Search among crystals of three elements for a specified value of the maximum zone-centre phonon frequency without LO shift

Among 13 crystals of three elements, the one with a maximum zone-centre phonon frequency without LO shift of 926.81 cm⁻¹, within 20.00 cm⁻¹, is sought. The maximum zone-centre phonon frequency without LO shift is calculated for one candidate at a time with r2SCAN in the unnamed plane-wave code. The volume per atom of each candidate, known from earlier calculations, is listed in the following table.

| candidate | structure | volume per atom (Å³) |
|---|---|---|
| GaBP2 | R3m | 15.8 |
| Cd2HgS3 | Imm2 | 25.6 |
| Cs2Pb2O3 | R-3m | 27.4 |
| CsNaTe | P4/nmm | 44.1 |
| Si3GeO8 | Cmmm | 8.2 |
| Th2SbN2 | I4/mmm | 22.8 |
| La2CuAg | P4/mmm | 25.9 |
| Rh2WMo | P4/mmm | 14.6 |
| SiGe2C | Pmm2 | 15.9 |
| GaAgSe2 | I-42d | 24.9 |
| ZrHf3Se8 | P2/m | 25.4 |
| SrCd2As2 | P-3m1 | 25.9 |
| Ni3SeO6 | R3 | 9.7 |

For crystals of three elements, a larger volume per atom has been found in earlier results to go mostly with a lower maximum zone-centre phonon frequency without LO shift, and the selection was guided accordingly. Starting with Ni3SeO6, a value of 622.52 cm⁻¹ is obtained. As the value falls short of the target, a candidate with a smaller volume per atom is chosen, namely Si3GeO8 (8.2 Å³), which yields 932.94 cm⁻¹. This crystal is thus the one sought, and no further candidates were calculated. In total, two runs were made.